SnSiO4 (P2): which strain along [100] under uniaxial stress gives a minimum direct gap of 2.08 eV, to within 0.01 eV? Calculations with PBE+D3(BJ) in CP2K 2026.2 should answer this. Structures were relaxed beforehand with PBEsol. We are restricted to -1.5, 0, +1.5 and +3 %. Any other setting cannot be run.

At 0 % the result is 2.20 eV. The value is too high, but a single run gives no direction. Tried +1.5 % next and got 2.15 eV.

Drawing a straight line through the last two points puts the target near +3.6 %. The closest setting on offer is +3 %. Result: 2.09 eV. Inside the tolerance, so search finished. Total: three runs.